Among 9 crystals of space group P4mm, one with a density of 6.6 g/cm³ ± 0.3 g/cm³ is to be found. PET-OMat-S calculations in UPET are made for one candidate at a time. Already available for all candidates is the mean atomic mass, as listed below.

| candidate | mean atomic mass (u) |
|---|---|
| CoNi2RuSi8 | 42 |
| PtIr3Si4 | 111 |
| MgV2C2 | 30 |
| NbCrW2P2 | 96 |
| MnAlNiPd | 62 |
| Al3CuPtRh3 | 81 |
| Fe2Co3Au3 | 110 |
| Mn2Al2GaGe | 51 |
| NbWSi3Ge | 72 |

Among crystals of space group P4mm, a higher mean atomic mass has mostly been found together with a higher density in earlier results. The choice of the next candidate was guided by this.

For CoNi2RuSi8, the first candidate, a density of 5.1 g/cm³ is calculated.

Too low a value is found, so the search moves to a higher mean atomic mass. For Mn2Al2GaGe, with 51 u, 5.7 g/cm³ is obtained.

Fitting a straight line to the last two results gives a mean atomic mass of about 64 u. So MnAlNiPd is next, at 62 u. Its result is 7.6 g/cm³.

Search outcome: no match. According to the guiding rule and the values computed so far, the wanted crystal should have a mean atomic mass in the range 51 u to 62 u. No candidate left untested falls within this range. The closest value, 5.7 g/cm³, was given by Mn2Al2GaGe.